We sought, among 12 crystals that contain chlorine, one with a band gap of 5.9 eV, within 0.2 eV. The band gap was calculated for one candidate at a time, using PBE+D3(BJ) in VASP 6.6.1. Prior to these calculations, all structures were relaxed with PBEsol.

Each candidate's mean atomic mass, known in advance, appears in the table below.

| candidate | structure | mean atomic mass (u) |
|---|---|---|
| Li6ICl5 | Cmmm | 29 |
| Cd2PCl | P3m1 | 73 |
| CuCl | wurtzite | 49 |
| Au5BrCl4 | I4/mmm | 121 |
| Rb3Ge3I6BrCl2 | Cm | 92 |
| Na2BrCl | P4/mmm | 40 |
| La5Pb3Cl | P6_3/mcm | 150 |
| CsAg3Cl4 | Pm-3m | 75 |
| Ag5BrCl4 | I4/mmm | 76 |
| Li5BrCl4 | I4/mmm | 26 |
| Na5BrCl4 | R-3m | 34 |
| Cu5BrCl4 | I4/mmm | 54 |

In earlier results for crystals that contain chlorine, those with a higher mean atomic mass were mostly found to have a smaller band gap, and the candidates were selected accordingly.

1. We began with Rb3Ge3I6BrCl2, whose band gap comes out as 0.5 eV.
2. The result falls short of the target. Moving to a lower mean atomic mass, we calculated Li5BrCl4 (26 u) and obtained 5.9 eV.

This crystal is therefore the one sought, and the search ended after two runs.